Using PET-OMAD-S in UPET, we search for the strain along [0001] under uniaxial stress that gives Ti8C5 (R-3m) a uniaxial stress of 2.071 GPa, within a tolerance of 0.400 GPa. Calculations can be done at -1.5, -0.75, +0.75 and +1.5 % and at no other settings.

Starting at -1.5 %, we obtain -4.016 GPa.

We are too low at the moment. Recall that more stretching needs more tensile stress. Following that, we try -0.75 % next, which gives -1.609 GPa.

The last two runs, joined by a straight line, point to roughly +0.40 %. We take +0.75 %, the nearest option, which gives 2.079 GPa.

This is within the tolerance, and no further runs are needed.

Putting it all together, the runs appear below in the sequence they were carried out.

| strain (%) | uniaxial stress (GPa) |
|---|---|
| -1.5 | -4.016 |
| -0.75 | -1.609 |
| 0.75 | 2.079 |